Here the task is to find which biaxial strain in the (001) plane gives GaInP2 (I-42d) a minimum direct gap of 0.950 eV, within 0.020 eV, and PBEsol+D3 calculations in GPAW do the work. The starting point is a set of structures relaxed with PBEsol, a different method from the one behind these results. We're limited here, because the only settings available for a run are -3, -1.5, 0, +1.5 and +3 %.

We start at 0 %, which gives 1.137 eV. That is too high, and from a single run we can't tell which way to move, so the second run goes at -1.5 %. It gives 1.197 eV. A straight line through the last two runs reaches the target at about +4.7 %. The nearest setting we can use is +3 %, and it gives 0.750 eV. Following a straight line through the last two results lands us near +1.0 %. Running at the closest setting, +1.5 %, we get 0.939 eV. That is within the tolerance of the target, so the search stops here.